Which of 13 crystals that contain aluminium has a transverse speed of sound of 3.516 km/s, within 0.050 km/s? We answer this by calculating one candidate at a time with MEAM in LAMMPS. For each candidate, the mean nearest-neighbour distance is known from previous calculations, as listed here.

```json
[
  {"candidate": "Al2CoNi (Pmma)", "mean nearest-neighbour distance (Å)": 2.458},
  {"candidate": "AlN (NiAs type)", "mean nearest-neighbour distance (Å)": 2.078},
  {"candidate": "MgAl (R-3m)", "mean nearest-neighbour distance (Å)": 3.008},
  {"candidate": "Mg5Al3 (Amm2)", "mean nearest-neighbour distance (Å)": 2.991},
  {"candidate": "TiAl4Ni (Amm2)", "mean nearest-neighbour distance (Å)": 2.696},
  {"candidate": "Al6CoNi2 (P-31m)", "mean nearest-neighbour distance (Å)": 2.494},
  {"candidate": "Al5CoNi4 (P4/mmm)", "mean nearest-neighbour distance (Å)": 2.479},
  {"candidate": "Al3Co (Cu3Au type)", "mean nearest-neighbour distance (Å)": 2.693},
  {"candidate": "AlCo (CsCl type)", "mean nearest-neighbour distance (Å)": 2.476},
  {"candidate": "MgAl7 (P-6m2)", "mean nearest-neighbour distance (Å)": 2.853},
  {"candidate": "AlNi (P4/mmm)", "mean nearest-neighbour distance (Å)": 2.492},
  {"candidate": "Al6Co (Immm)", "mean nearest-neighbour distance (Å)": 2.654},
  {"candidate": "AlPd8 (I4/mmm)", "mean nearest-neighbour distance (Å)": 2.669}
]
```

The choice is guided by earlier results for crystals that contain aluminium. In those, crystals with a larger mean nearest-neighbour distance mostly show a lower transverse speed of sound. We start with Al5CoNi4 and obtain a transverse speed of sound of 3.617 km/s. We are above the target and go to a larger mean nearest-neighbour distance: the calculation for Al6CoNi2, with a mean nearest-neighbour distance of 2.494 Å, yields 3.018 km/s. Too low. The next candidate should have a smaller mean nearest-neighbour distance, so we take AlNi, whose mean nearest-neighbour distance is 2.492 Å. Result: 3.480 km/s. That meets the target of 3.516 km/s, so the search stops with this crystal.